## Picking one of the crystals of space group Cmm2 by its maximum zone-centre phonon frequency without LO shift

Our goal is a crystal with a maximum zone-centre phonon frequency without LO shift of 455.6 cm⁻¹, within 20.0 cm⁻¹, among 8 crystals of space group Cmm2. With SevenNet-0+D3(BJ) in SevenNet 0.13.0, we calculate one candidate at a time until we find one.

For every candidate the bulk modulus is known from earlier calculations, and the table below summarises these values.

| candidate | bulk modulus (GPa) |
|---|---|
| Hf2SiSnO8 | 224.23 |
| ZnGa2Se2S2 | 47.87 |
| Zr2SiSnO8 | 213.00 |
| ZnIn2Se2S2 | 38.44 |
| Sc2ZnSe2S2 | 37.85 |
| ZrSi2GeO8 | 232.68 |
| Zn2BeCdTe2Se2 | 55.73 |
| ZnAl2Se2S2 | 50.49 |

We can guide the search with a trend seen in earlier results for crystals of space group Cmm2: where the bulk modulus is higher, the maximum zone-centre phonon frequency without LO shift is mostly higher as well. The calculation for Hf2SiSnO8, our first candidate, yields 812.6 cm⁻¹. Since we are above the target, the next candidate should have a lower bulk modulus. We choose Zn2BeCdTe2Se2, whose bulk modulus is 55.73 GPa, and get 459.2 cm⁻¹. This is the crystal we wanted, found after two runs.